Among 11 crystals of space group I-42m, a crystal is sought whose formation energy lies within 0.100 eV/atom of −0.690 eV/atom. The formation energy is obtained candidate by candidate from LDA calculations in the unnamed code.

Earlier calculations give the following values of the volume per atom for the candidates.

| candidate | volume per atom (Å³) |
|---|---|
| SrHfAl2O6 | 9.8 |
| Pd4PtRuSi6 | 15.3 |
| SrEuTi2O6 | 11.3 |
| Cs3TaO8 | 17.3 |
| SrCaPb2O6 | 13.9 |
| Rb3TaO8 | 15.3 |
| SrCaHf2O6 | 12.7 |
| SrAl2SnO6 | 10.0 |
| Ni4PtRuSi6 | 13.1 |
| SrZrAl2O6 | 9.8 |
| Zn4TeSe2S | 22.0 |

Among crystals of space group I-42m, earlier results indicate that a larger volume per atom mostly goes with a higher formation energy. The selection of candidates is guided accordingly.

1. The search started from SrCaHf2O6, for which the calculated formation energy is −3.678 eV/atom.
2. The last result is too low, so a crystal with a larger volume per atom was taken next: Zn4TeSe2S, with a volume per atom of 22.0 Å³. It gave −0.638 eV/atom.

As this agrees with the target of −0.690 eV/atom, the crystal in question is the one sought, found after two runs.